Share of O replaced by N as a control on the distance to the site's neighbours of SiGeO4 (C2)

Using CHGNet 0.3.0 in the chgnet package, the share of O replaced by N is varied until the distance to the site's neighbours of SiGeO4 (C2) lies within 0.0030 Å of 1.6946 Å. The available settings were limited to 0, 4.17, 6.25 and 12.5 %.

The first run, at 4.17 %, gives 1.6885 Å. Since the value is below the target and a single run gives no direction, a second run follows at 6.25 %, giving 1.6949 Å. That result lies close enough to 1.6946 Å, so no further run is needed.